Choice of the strain along [010] under uniaxial stress for a prescribed volume per atom of Rb2Cr2O7 (C2/c)

Objective: the strain along [010] under uniaxial stress at which Rb2Cr2O7 (C2/c) has a volume per atom of 16.20 Å³, to within 0.04 Å³. Method: LDA as implemented in VASP. Calculations are available only at the following settings: -3, -1.5, 0, +1.5 and +3 %.

The first setting, -3 %, yields 15.67 Å³.

The result so far is too low. Given that stretching a crystal usually gives it more volume, 0 % is chosen next and yields 16.06 Å³.

A straight line through the last two runs reaches the target at about +1.1 %. The nearest available setting, +1.5 %, gives 16.23 Å³.

The target of 16.20 Å³ is thus reached within tolerance after three runs.

The complete run sequence, in order of execution, is given below.

| strain (%) | volume per atom (Å³) |
|---|---|
| -3 | 15.67 |
| 0 | 16.06 |
| 1.5 | 16.23 |